### Strain along [001] under uniaxial stress needed for a chosen transverse strain in Cu2O (Pn-3m)

Which strain along [001] under uniaxial stress brings the transverse strain of Cu2O (Pn-3m) to 0.6 %? We accept results within 0.1 %. Each run is done with VASP at the PBE level. The list of possible settings is fixed: -1.5, -0.75, +0.75 and +1.5 %. Runs at other settings are not possible.

The search begins at +1.5 %, with a result of −0.7 %. The last result is too low. The relevant physics is that a crystal that is stretched in one direction usually shrinks across it. −0.75 % lies on the side this suggests. Its result is 0.3 %. A straight line through the last two runs reaches the target at about −1.42 %. The nearest available setting is −1.5 %, which gives 0.7 %. That is close enough to 0.6 %. We stop after three runs.